Dependence of the lattice parameter b of B2PN (Cmm2) on pressure

At which pressure does B2PN (Cmm2) reach a lattice parameter b of 6.677 Å, within 0.020 Å? This is determined by calculations with r2SCAN+D3(BJ) in VASP. The data set contains runs at 0, 1, 2, 3 and 4 GPa and at no other settings.

Run 1: 0 GPa, result 7.263 Å. Value so far: too high. Physically, pressure usually shortens the lattice parameters. The search therefore moves to 1 GPa, with the result 7.038 Å. A straight line through the last two runs reaches the target at about 2.6 GPa. The nearest available setting is 3 GPa, which gives 6.744 Å. The change was in the right direction but short of the target. At 4 GPa, the result is 6.633 Å. Between 3 GPa and 4 GPa, which are neighbours in the set of settings, the result crosses 6.677 Å without coming within the tolerance. Closest: 4 GPa, 6.633 Å. Estimated position of 6.677 Å by linear interpolation: about 3.6 GPa.

All runs, in chronological order:

| pressure (GPa) | b (Å) |
|---|---|
| 0 | 7.263 |
| 1 | 7.038 |
| 3 | 6.744 |
| 4 | 6.633 |